### The density of In3AsP2 (Cm) as a function of biaxial strain in the (001) plane: locating a target value

For In3AsP2 (Cm), we look for the biaxial strain in the (001) plane that gives a density of 4.981 g/cm³, accepting a deviation of 0.008 g/cm³. The runs are done with tblite at the GFN1-xTB level. No settings other than -3, -2, -1 and 0 % can be used for a run.

The starting point is 0 %, with a result of 4.929 g/cm³. Known from physics: stretching a crystal usually lowers its density. With the current value too low, the search moves to -2 % and obtains 5.034 g/cm³. A straight line through the two latest points gives about -1.0 %. We run the nearest available setting, -1 %, and get 4.981 g/cm³. That is close enough to the target, and no further run is needed.